The aim is to find the biaxial strain in the (010) plane at which Ga3As2P (Cc) has a volume per atom of 22.25 Å³, within 0.04 Å³. Method: PBEsol in VASP. Calculations can be done at 0, +0.75, +1.5 and +2.25 % and at no other setting.

Starting at +0.75 % gives 21.99 Å³. The current value is too low. It is known that stretching a crystal usually gives it more volume. This points to +2.25 %, and the run there gives 22.49 Å³.

By a straight line through the last two points, the target lies at about +1.53 %. +1.5 % is the nearest setting and gives 22.24 Å³. Close enough to the target. Search finished after three runs.